Target: a transverse strain of 1.329 % ± 0.200 % for AlCo2Mo (Heusler). Runs with LDA in VASP 6.6.1 vary the strain along [001] under uniaxial stress until the target is met. Runs are possible only at -3, -1.5, +1.5 and +3 %.

The first try uses +3 % and yields -1.597 %. The current result is too low. It is known that a crystal that is stretched in one direction usually shrinks across it. This points to -1.5 %, which gives 0.749 %.

The linear estimate from the last two runs is about -2.6 %. We run at -3 %, the closest available setting, and get 1.422 %. That is within the tolerance. The search ends after three runs.